## Searching among crystals with the rock-salt structure that contain phosphorus for a particular formation energy

Using PET-OMAD-S in UPET, I searched 10 crystals with the rock-salt structure that contain phosphorus for a formation energy of -0.397 eV/atom, within 0.060 eV/atom, one calculation at a time. Before choosing, it helps to look at the volume per atom of the candidates, which earlier calculations have already supplied. The table below gathers them.

| candidate | volume per atom (Å³) |
|---|---|
| BP | 9.81 |
| NbP | 15.92 |
| InP | 20.36 |
| LaP | 26.93 |
| MoP | 14.70 |
| ScP | 18.05 |
| YP | 21.98 |
| GaP | 16.47 |
| HfP | 17.41 |
| SnP | 20.92 |

For crystals with the rock-salt structure that contain phosphorus, earlier results show a clear tendency: a larger volume per atom mostly comes with a lower formation energy. I let this guide the choice.

1. I began with MoP and got -0.053 eV/atom.
2. Since the value is too high, I chose GaP, with a volume per atom of 16.47 Å³, which is larger. The result is -0.062 eV/atom.
3. That is too high, so next comes a crystal with a larger volume per atom: ScP, with 18.05 Å³. It gives -1.553 eV/atom.
4. Drawing a straight line through the last two results, I expect the target near a volume per atom of 16.82 Å³. The closest candidate left is HfP, at 17.41 Å³, which gives -1.321 eV/atom.

After four runs, the search ends without a match. Going by the results so far and the rule I used to steer the search, the crystal I was after should have a volume per atom between 16.47 Å³ and 17.41 Å³. Yet none of the candidates I had not tried falls in that range. The closest I came was GaP, at -0.062 eV/atom.